**Setting pressure to reach a chosen band gap in AlHO2 (Pmn2_1)**

This brief records a search for the pressure that brings the band gap of AlHO2 (Pmn2_1) to 5.85 eV, to within 0.03 eV, using PBE as implemented in VASP. Only the settings 0, 2.5, 5 and 10 GPa are accessible to the calculations.

The run at 0 GPa returns 5.69 eV.

An extreme setting was used for the first run, and the resulting value fell short of the target. The remaining settings all lie on one side of it. Of these, 2.5 GPa came next and gave 5.87 eV.

The value is sufficiently close to the target of 5.85 eV, and the search is complete after two runs.